RuGe2 (Cmce): steering its density with the biaxial strain in the (001) plane

At which biaxial strain in the (001) plane does the density of RuGe2 (Cmce) reach 8.430 g/cm³, to within 0.009 g/cm³? Calculations with PBEsol in Quantum ESPRESSO 7.5 answer the question. The available runs cover -2, -1, 0, +1 and +2 % and nothing in between.

Starting from 0 %, the calculation gives 8.530 g/cm³. It is known that stretching a crystal usually lowers its density. With the current value too high, the search moves to +2 % and obtains 8.430 g/cm³. This lies close enough to the target to end the search.